### Searching crystals with the cubic perovskite structure that contain oxygen for a given density

Among 10 crystals with the cubic perovskite structure that contain oxygen, we look for one with a density of 10.20 g/cm³, within 0.20 g/cm³, calculating each candidate separately with PBEsol in GPAW.

For every candidate, the mean atomic mass is known in advance and given below.

```
candidate  mean atomic mass (u)
KAlO3                        23
NaAlO3                       20
SrNbO3                       46
BaPbO3                       79
HfPbO3                       87
BaTaO3                       73
SrFeO3                       38
PbZrO3                       69
NaTiO3                       24
FePbO3                       62
```

Among crystals with the cubic perovskite structure that contain oxygen, a higher mean atomic mass mostly goes with a higher density, according to earlier results. The search uses this to choose the next candidate. For SrFeO3, the first candidate, the calculated density is 5.83 g/cm³. Too low. A higher mean atomic mass should help, so BaPbO3 (79 u) comes next and yields 8.33 g/cm³. The value falls short of the target, so the next choice is HfPbO3, whose mean atomic mass is higher at 87 u. Its result is 10.28 g/cm³. This crystal is the one that was looked for, and the search ends here.